**Selecting from crystals that contain potassium by density**

We search 10 crystals that contain potassium for a density of 3.08 g/cm³. The tolerance is 0.10 g/cm³. Candidates are calculated one after the other with PBE in CP2K.

The mean atomic mass is known for every candidate. It is listed below.

```
candidate,structure,mean atomic mass (u)
K2WBr5Cl,I4mm,77
CsK3Cd2Hg2Sb4,Pm,114
KNa2ScF6,Fm-3m,24
RbKCd2O3,R-3m,57
K2SeBr6,Fm-3m,71
KNaZn2F6,Fm-3m,31
RbKCa2F6,Fm-3m,32
K2PH4N,Pm,16
KCu4Se3,P4/mmm,66
K2AgBi,Cmcm,99
```

Earlier results for crystals that contain potassium show that a higher mean atomic mass mostly goes with a higher density. This guides the choice.

1. We start with K2AgBi. It gives 4.35 g/cm³.
2. This is too high, so a crystal with a lower mean atomic mass is next: KCu4Se3, with 66 u. It gives 5.45 g/cm³.
3. The value for KCu4Se3 moved away from the target. Thus mean atomic mass is not the only factor. We go on. Since the value is too high, we try K2PH4N. Its mean atomic mass of 16 u is lower. The result is 1.39 g/cm³.
4. A straight line gives about 37 u for the mean atomic mass. Among the remaining crystals, RbKCa2F6 (32 u) is nearest. The result is 2.87 g/cm³.
5. Since this is too low, a crystal with a higher mean atomic mass is taken next: RbKCd2O3, with a mean atomic mass of 57 u, which gives 3.13 g/cm³.

This is the crystal sought. In total, five runs were made.